### The pressure required for a set lattice parameter a in Ce3ZrO8 (C2/m)

We seek the pressure at which Ce3ZrO8 (C2/m) has a lattice parameter a of 12.3236 Å, to within 0.0200 Å. The lattice parameter a is calculated with r2SCAN using the unnamed plane-wave code. Consider only 0, 5, 10 and 20 GPa, since runs at any other setting are not possible here.

At 0 GPa, the calculation yields 12.5053 Å. With the value too high, the next setting is chosen on the side indicated by the fact that pressure usually shortens the lattice parameters. This is 5 GPa, and the result is 12.4108 Å.

From the last two runs, a linear estimate gives 9.6 GPa. The run at the nearest setting, 10 GPa, yields 12.3251 Å. The value 12.3251 Å at 10 GPa satisfies the condition. The search ends after three runs.